## Finding the strain along [0001] under uniaxial stress that gives Al3GaO6 (R-3) the wanted minimum direct gap

We want the strain along [0001] under uniaxial stress at which Al3GaO6 (R-3) has a minimum direct gap of 7.606 eV, within 0.020 eV. The calculations for this are done with PBE0@PBE in GPAW. Keep in mind that the structures were first relaxed with PBEsol, and only then were the values calculated with another method. Only the settings -3, -1.5, 0, +1.5 and +3 % can be used for the runs, so we have to pick from this list.

The calculation at 0 % comes first and gives 7.355 eV. Too low. To see which way the value moves, we need a second run, this time at -3 %. It gives 7.597 eV. That is close enough to the target of 7.606 eV, so the search stops here after two runs.